# Biaxial strain in the (001) plane as a handle on the volume per atom of WSeS (Pm)

We look for the biaxial strain in the (001) plane that gives WSeS (Pm) a volume per atom of 18.61 Å³, within 0.05 Å³, using PET-MAD-S 1.6+D3(BJ) calculations in UPET. For this exercise, the available settings are limited to -3.6, -2.4, -1.2 and 0 %.

The first run, at 0 %, gives 19.35 Å³. So far the result is too high, and it is known that stretching a crystal usually gives it more volume. The search therefore continues with -1.2 % and obtains 18.98 Å³. The last two runs, joined by a straight line, point to about -2.4 %. At -2.4 %, the nearest setting available, the result is 18.63 Å³. This result lies within the tolerance, and the search ends here.